Using PBEsol in GPAW, we calculate the formation energy of 13 crystals that contain lanthanum one by one until we find a value within 0.100 eV/atom of −2.268 eV/atom.

The table below lists the mean nearest-neighbour distance of each candidate, taken from earlier calculations.

```
candidate,mean nearest-neighbour distance (Å)
LaIn2BiO6 (P-3m1),2.1670
KLaSn2Te6 (P4/mmm),3.1008
LaNi2Si2 (I4/mmm),2.4901
LaPt2 (cubic Laves),2.8987
LaH2 (fluorite),2.4228
LaPt5 (P6/mmm),2.7542
LiLaBi2 (P4/nmm),3.0606
LaSe (rock salt),3.0113
La5YO9 (P3m1),2.3773
LaYRh2As2 (Imm2),2.6347
La2TiCuS6 (Fm-3m),2.4911
La2YAlO6 (P4/mmm),2.1077
KLaTiBiO6 (F-43m),2.1492
```

For crystals that contain lanthanum, previous results indicate that the formation energy mostly rises with the mean nearest-neighbour distance: a larger mean nearest-neighbour distance tends to mean a higher formation energy. The choice of candidate follows this trend.

Starting with LaNi2Si2, we obtain −0.822 eV/atom. That is above the target, so the next candidate should have a smaller mean nearest-neighbour distance: La2YAlO6, whose mean nearest-neighbour distance is 2.1077 Å. It gives −3.148 eV/atom. A straight line through the last two results suggests a mean nearest-neighbour distance near 2.2524 Å. LaIn2BiO6, at 2.1670 Å, is the nearest remaining candidate and yields −1.964 eV/atom. To bring the value down toward the target, we try a smaller mean nearest-neighbour distance. KLaTiBiO6, at 2.1492 Å, gives −2.268 eV/atom. This is close enough to the target, and the search among the candidates ends here after four runs.